**Target formation energy among crystals that contain tin**

Target: a formation energy of -1.680 eV/atom within 0.060 eV/atom, among 11 crystals that contain tin. Each candidate is calculated in turn with PBE+U in VASP 6.6.1.

The candidates, with their known mean atomic mass:

```
candidate             mean atomic mass (u)
Co2SnPO7 (Cm)                        34.50
EuFe4Sn2 (Pnnm)                      87.54
K4Eu2SnBi4 (Cm)                     128.63
MnNi2Sn3O9 (C2/c)                    44.83
MnSn2Pb2O8 (P2_1/m)                  64.21
EuPt5Sn (R-3)                       178.01
Rb2Ni3SnF12 (R-3m)                   38.54
Cr2In6SnO8 (Immm)                    61.15
Eu2Pt2Sn (P4/mbm)                   162.56
CoAg2SnO4 (Pc)                       57.17
Li4Eu3TmSn4 (P6_3mc)                 93.95
```

Among crystals that contain tin, those with a higher mean atomic mass have mostly had a higher formation energy in earlier results, and the choice of candidates follows this.

The search starts with Eu2Pt2Sn, whose formation energy comes out as -0.777 eV/atom.

Too high. Next is Li4Eu3TmSn4, whose mean atomic mass is lower at 93.95 u, giving -0.537 eV/atom.

The result for Li4Eu3TmSn4 goes the wrong way, showing that mean atomic mass is not all that counts. The search continues. To bring the value down, Co2SnPO7 with a lower mean atomic mass (34.50 u) is calculated next: -1.924 eV/atom.

A straight line through the last two points calls for a mean atomic mass of about 44.96 u. MnNi2Sn3O9, whose mean atomic mass is 44.83 u, comes nearest and gives -1.644 eV/atom.

The result is within the tolerance, and this crystal is the one sought.